SiGeO4 (Cmmm): adjusting shear strain between [010] and [100] to reach a chosen minimum optical phonon frequency

We determine the shear strain between [010] and [100] for which the minimum optical phonon frequency of SiGeO4 (Cmmm) equals 184.30 cm⁻¹ within 0.50 cm⁻¹, and we do so by running PBE calculations in Quantum ESPRESSO. We can only run the calculations at 0, +1.5, +3 and +4.5 %.

We begin with a run at 0 %, which gives 182.80 cm⁻¹.

I start at one end of the range, and the result falls short. This leaves settings on one side only. With +1.5 %, the value becomes 183.95 cm⁻¹.

Since the value is within the tolerance, the search ends.